Task: find the share of Au replaced by W at which Au (bcc) has a density of 18.366 g/cm³, give or take 0.040 g/cm³. Each run uses RPBE in GPAW. Bear in mind that the runs are limited to 0, 25, 50, 75 and 100 %.

At 0 %, the starting point, the value is 17.429 g/cm³.
The first setting was the outermost one available. Its value was too low. So the remaining choices all lie on one side. We try 50 % next and obtain 18.367 g/cm³.
The target is met, so the search finishes.
An interpolation between the runs puts the exact value of 18.366 g/cm³ at roughly 49.9 %.